# Strain along [0001] under uniaxial stress as a control on the density of CuSn (NiAs type)

At which strain along [0001] under uniaxial stress would the density of CuSn (NiAs type) come to 8.65 g/cm³, within 0.01 g/cm³? We answered this with LDA runs in SIESTA. Runs were possible only at -4.5, -3, -1.5 and 0 %.

Starting at -1.5 %, we obtained 8.59 g/cm³. Because stretching a crystal usually lowers its density, and the value so far was too low, we moved to -3 %. It gave 8.66 g/cm³. It was within the tolerance, so the search stopped there. Interpolated between the runs, 8.65 g/cm³ itself corresponded to about -2.79 %.